Screening crystals of space group I-4 by minimum direct gap

We look for a crystal among 13 crystals of space group I-4 whose minimum direct gap is 3.504 eV, within 0.100 eV. The minimum direct gap is calculated with PBEsol, using VASP 6.6.1, for one candidate after the other. From earlier calculations, the candidates have the following values of formation energy.

```
candidate   formation energy (eV/atom)
SrCaNbGaO6                      −2.814
AgSiBO4                         −2.108
MgAl2GeN4                       −1.069
Zr2GeSnO8                       −2.649
NbInS4                          −0.589
ZnCuAgSiS4                      −0.527
ZnAgPO4                         −1.644
CdGePbTe4                       −0.092
Zn4SiSnO8                       −1.753
AlGaIn2Sb4                      −0.093
MgZn4O5                         −1.728
In2CdSe4                        −0.535
ScNbGe2O8                       −2.450
```

In earlier results for crystals of space group I-4, the formation energy and the minimum direct gap mostly move in opposite directions, so a higher formation energy points to a smaller minimum direct gap. This guides the choice. The first candidate is NbInS4, with a minimum direct gap of 1.229 eV. The value lies below the target. We therefore choose a crystal with a lower formation energy, namely ScNbGe2O8 (−2.450 eV/atom), which gives 2.984 eV. Too low. The next choice is SrCaNbGaO6, with a lower formation energy of −2.814 eV/atom, and it yields 3.649 eV. The linear estimate from the last two results is a formation energy of about −2.735 eV/atom. The closest remaining candidate is Zr2GeSnO8, with −2.649 eV/atom, and it yields 3.571 eV. The search ends here, as this crystal matches what we were looking for.